# The energy above the undeformed crystal of CdCu2GeSe4 (I-42m) as a function of isotropic strain

Calculations with PBEsol, run in the unnamed code, are used to locate the isotropic strain at which the energy above the undeformed crystal of CdCu2GeSe4 (I-42m) comes to 23 meV/atom, with a tolerance of 2 meV/atom. Calculations are available at -3, -2.25, -1.5 and -0.75 % and at no other settings.

Starting at -1.5 % gives a value of 10 meV/atom. So far the result is too low. It is known that the energy rises as the crystal is deformed further, and this points the search toward -2.25 %. The value there is 23 meV/atom. The target of 23 meV/atom is thereby met within the tolerance, after two runs in all.